### The search for a given maximum zone-centre phonon frequency without LO shift among crystals of space group Cm

Which of 16 crystals of space group Cm has a maximum zone-centre phonon frequency without LO shift of 811.31 cm⁻¹, within a tolerance of 20.00 cm⁻¹? To answer this, the maximum zone-centre phonon frequency without LO shift of individual candidates is calculated in turn with PBEsol in the unnamed plane-wave code.

The volume per atom of each candidate is known from earlier calculations and is listed in the following table.

| candidate | volume per atom (Å³) |
|---|---|
| Ti3NbCN3 | 9.76 |
| Cu2HgSiTeSeS2 | 21.60 |
| YSc4InN6 | 11.93 |
| NbIn2SbO8 | 14.23 |
| Ga3BAs3N | 17.44 |
| ZrNb2Pb3O9 | 13.60 |
| CdCu2SiSeS3 | 19.41 |
| AlGa2BN4 | 9.69 |
| YScO3 | 13.29 |
| MgZnO2 | 11.83 |
| Al4SbAs2P | 23.66 |
| AlGa2BiO6 | 11.90 |
| Sc3AlBN5 | 10.33 |
| Ga3BP3N | 15.65 |
| ZnCdHg4Se6 | 27.51 |
| AlIn5As2P4 | 25.33 |

As earlier results for crystals of space group Cm show, those with a larger volume per atom mostly have a lower maximum zone-centre phonon frequency without LO shift, and this relationship informs the order in which candidates are examined.

The search begins with YSc4InN6, for which the calculation gives 638.58 cm⁻¹. To raise the result, a candidate with a smaller volume per atom is selected, namely AlGa2BN4 (9.69 Å³). It yields 813.81 cm⁻¹. With this result, the crystal sought has been found, the target of 811.31 cm⁻¹ having been met after two runs.